The question here is at which strain along [0001] under uniaxial stress the density of NaSnN (P6_3mc) comes within 0.01 g/cm³ of 4.72 g/cm³. I answered it with revPBE calculations in GPAW. My runs can be set up at -3, -2, -1 and 0 % and nowhere else.

My first run was at 0 %, and the result is 4.68 g/cm³.

The current value is too low. From physics, stretching a crystal usually lowers its density. The next setting is therefore -1 %, and there the value is 4.72 g/cm³. That result lies close enough to the target of 4.72 g/cm³, and the search stops after two runs.